### Biaxial strain in the (110) plane required for a given mean nearest-neighbour distance of GaSb (zinc blende)

At what biaxial strain in the (110) plane does GaSb (zinc blende) have a mean nearest-neighbour distance of 2.6770 Å, within 0.0009 Å? Calculations with PBE+D4 in CP2K answer this. The data cover the settings 0, +0.8, +1.6 and +2.4 % and no others.

Starting at 0 % yields 2.6592 Å. It is known that stretching a crystal usually moves its atoms apart. With the current value too low, the next run uses +1.6 % and yields 2.6712 Å. Drawing a straight line through the two latest results puts the target near +2.37 %. At +2.4 %, the nearest setting, the result is 2.6771 Å. With that, the result lies within the tolerance, and the search stops after three runs.